Among 14 crystals of space group Cc, I'm looking for one whose volume per atom comes to 24.55 Å³, within 0.70 Å³. Method: SevenNet-l3i5+D3(BJ) in SevenNet 0.13.0, one candidate per run. Each candidate's mean atomic mass is already available. The list:

```
candidate  mean atomic mass (u)
Si5GeN8                    23.2
AlInAsP                    61.9
InCdAgSe3                  95.3
Mg2SiGeO6                  24.5
GaB2Sb3                    76.1
Mg2GeSnO6                  33.6
Al2GaSb3                   81.5
Mg2TiGeO6                  26.5
GaIn2N3                    56.9
GaIn2Sb3                  110.8
Si2CSO                     23.2
ZrSi2N4                    29.1
Al2GaP3                    36.1
CdPdO3                     53.4
```

Among crystals of space group Cc, a higher mean atomic mass has mostly gone with a larger volume per atom in earlier results, so the search uses that as a guide.

First candidate: Si2CSO. Its volume per atom comes out at 15.65 Å³.

The result is below the target, so the next candidate should have a higher mean atomic mass. GaIn2N3 has 56.9 u and comes out at 14.26 Å³.

Against the rule of thumb, GaIn2N3 moved away from the target. Mean atomic mass is a guide, not the whole story. Since the result is below the target, the next candidate has a higher mean atomic mass. The choice is GaIn2Sb3 (110.8 u), which gives 32.66 Å³.

A straight line through the last two results puts the target at a mean atomic mass of about 87.0 u. Among the remaining candidates, Al2GaSb3 comes nearest, at 81.5 u. It gives 28.77 Å³.

That's too high, so next is a crystal with a lower mean atomic mass: AlInAsP, at 61.9 u. It gives 24.10 Å³.

That is the one. Finished after five runs.